Screening of crystals of space group P-1 for a target mean nearest-neighbour distance

PET-OMat-S+D3(BJ) calculations in UPET 0.3.1 are used to identify, among 10 crystals of space group P-1, a crystal whose mean nearest-neighbour distance equals 1.3819 Å within 0.0500 Å. One candidate is calculated at a time.

The mean atomic mass of each candidate, known beforehand, is listed below.

```
candidate      mean atomic mass (u)
AlInAg2Cl8                    53.43
CsP2H5O8                      20.49
PtH12C12N2Cl4                 16.81
H2C9S2Br2N2                   21.30
RbIn2AgBr8                    88.52
Ba4ZrHf3S12                   78.04
H4C8N                          8.78
NiH12C12N2Cl4                 12.41
PdH12C12N2Cl4                 13.95
Al2Ge4O11                     30.62
```

The choice of candidates is guided by earlier results for crystals of space group P-1, in which those with a higher mean atomic mass mostly show a larger mean nearest-neighbour distance. Calculation of the first candidate, H4C8N, gives 1.1770 Å. As the result is too low, PtH12C12N2Cl4 is calculated next, its mean atomic mass of 16.81 u being higher. It yields 1.2999 Å. Taking a straight line through the preceding two results, a mean atomic mass near 22.17 u is predicted. Among the remaining crystals, H2C9S2Br2N2 (21.30 u) is nearest and yields 1.4016 Å. This result is within the tolerance, so this crystal was identified as the one sought.